The question is which biaxial strain in the (001) plane brings the band gap of InP (zinc blende) to 0.436 eV, with a tolerance of 0.010 eV. It is answered with PBEsol calculations in the unnamed plane-wave code. The available settings are limited to -1.2, 0, +1.2 and +2.4 %.

The search begins at +2.4 %, which gives 0.306 eV.
Starting from an extreme setting gave a value that is too low. That leaves settings on one side only, and the next run, with +1.2 %, gives 0.435 eV.
This meets the target within the tolerance. The search ends after two runs.